Which of the crystals of three elements has the wanted cohesive energy

Calculations in VASP with r2SCAN give the cohesive energy of one candidate at a time. The search covers 9 crystals of three elements. The target is 5.21 eV/atom, within 0.07 eV/atom. We start from earlier calculations. They give the following volume per atom for the candidates.

| candidate | structure | volume per atom (Å³) |
|---|---|---|
| AlAgS2 | P3m1 | 18.3 |
| GaAgSe2 | P-4m2 | 24.8 |
| SiC3N4 | Pm | 7.5 |
| B2AsP | Cm | 12.6 |
| ZnSiO3 | R3c | 8.4 |
| Al3InAs4 | Amm2 | 24.2 |
| Mg2PN3 | Cmc2_1 | 10.7 |
| CuBS2 | I-42d | 14.0 |
| Ca2MgO3 | P-3m1 | 12.3 |

Among crystals of three elements, a larger volume per atom mostly goes with a lower cohesive energy. Earlier results show this. We use it to pick the next candidate.

The search begins with GaAgSe2. It gives 3.19 eV/atom. This falls short. A smaller volume per atom should help, so ZnSiO3 is tried. Its volume per atom is 8.4 Å³, its result 5.17 eV/atom. With 5.17 eV/atom, ZnSiO3 meets the target. In total, two runs were made.